The search looks for the share of Si replaced by Ge that brings the Young's modulus of Si (diamond) to 136 GPa within 1 GPa, using PBE calculations in VASP. Only the settings 0, 12.5, 50 and 75 % are available for runs.

At 12.5 %, the first calculation gives 148 GPa. The value is too high. With only one run the direction is unknown, so the next run probes 75 % and gives 124 GPa.

A straight line through the last two runs reaches the target at about 44 %. The nearest available setting, 50 %, gives 136 GPa. The result lies within the tolerance of the target, and the search stops after three runs.